Using r2SCAN in the unnamed plane-wave code, we go through 11 crystals that contain gallium one at a time, looking for a Young's modulus of 105.5 GPa within 9.0 GPa.

For reference, these are the formation energies of the candidates from earlier calculations.

<table>
<tr><th>candidate</th><th>formation energy (eV/atom)</th></tr>
<tr><td>GaAgTe2 (I-42d)</td><td>-0.3407</td></tr>
<tr><td>Al3GaIn2Sb6 (P3m1)</td><td>-0.2263</td></tr>
<tr><td>GaN (wurtzite)</td><td>-0.6541</td></tr>
<tr><td>LiGa2 (fluorite)</td><td>0.0147</td></tr>
<tr><td>Al2GaInSb4 (P-4m2)</td><td>-0.2447</td></tr>
<tr><td>Al2Ga3InN6 (P31m)</td><td>-0.8791</td></tr>
<tr><td>YGaO3 (R3c)</td><td>-2.9551</td></tr>
<tr><td>Ga5InAs6 (P3m1)</td><td>-0.4178</td></tr>
<tr><td>MgGa2TeSe3 (P1)</td><td>-0.8437</td></tr>
<tr><td>Ga2InCuO4 (P-6m2)</td><td>-1.5779</td></tr>
<tr><td>Ga3SbAs2 (I-4m2)</td><td>-0.3511</td></tr>
</table>

We can use a trend from earlier results. For crystals that contain gallium, the Young's modulus is mostly lower where the formation energy is higher. First up is Al3GaIn2Sb6, with a Young's modulus of 71.7 GPa. Since the result is below the target, we pick GaN, with a lower formation energy of -0.6541 eV/atom. Result: 287.4 GPa. The last two results, joined by a straight line, suggest a formation energy of about -0.2933 eV/atom. Nearest among the rest is GaAgTe2 with -0.3407 eV/atom, and it comes out at 47.5 GPa. A straight line through the last two results puts the target at a formation energy of about -0.4165 eV/atom. Of those left, Ga5InAs6 comes nearest (-0.4178 eV/atom), and it gives 105.8 GPa. That is within the tolerance, so the search is over.